**Finding a crystal with a given band gap among crystals of space group P1**

The task is to pick, from 9 crystals of space group P1, one with a band gap of 3.21 eV, allowing 0.10 eV either way. The band gap of each candidate is calculated with vdW-DF-C09 in SIESTA, one at a time.

For each candidate we already know the mean atomic mass, as the following table shows.

| candidate | mean atomic mass (u) |
|---|---|
| ZnAg2GeTe2Se2 | 96 |
| Si4Ge4SnPb3 | 95 |
| GeSnS2 | 64 |
| Si4Ge4Sn3Pb | 81 |
| ZnCu2GeTe2Se2 | 85 |
| Li2ZnGeTe2Se2 | 71 |
| ZrHf2SnO8 | 58 |
| SrCa3Zn2W2O12 | 45 |
| Sr3CaZn2W2O12 | 50 |

Among crystals of space group P1, earlier results show that the band gap is mostly smaller when the mean atomic mass is higher. This guided which candidate we tried.

We begin the search with Si4Ge4SnPb3 and obtain a band gap of 0.00 eV.

This is too low, so we next take a crystal with a lower mean atomic mass: Sr3CaZn2W2O12, whose mean atomic mass is 50 u. It gives 3.06 eV.

A straight line through the last two results puts the target at a mean atomic mass of about 48 u. Of the candidates left, SrCa3Zn2W2O12 comes nearest, with 45 u, and it gives 3.11 eV.

With this result the crystal meets the requirement, and the search stops.